The target is a lattice parameter b of 6.10 Å for GaB3P2N2 (Amm2), with a tolerance of 0.01 Å. The setting varied is pressure. Each run is a PBEsol calculation in VASP. Runs are available only at 0, 1.5, 3 and 4.5 GPa.

The search starts at 0 GPa. The result there is 6.12 Å. A value that is too high calls for a change of setting. It is known that pressure usually shortens the lattice parameters. This points to 3 GPa. With 3 GPa, the value is 6.07 Å. A straight line through the last two runs reaches the target at about 1.2 GPa. The nearest available setting is 1.5 GPa. It gives 6.10 Å. This is within the tolerance of the target. The search ends.

The complete set of runs is tabulated here in sequence.

| pressure (GPa) | b (Å) |
|---|---|
| 0 | 6.12 |
| 3 | 6.07 |
| 1.5 | 6.10 |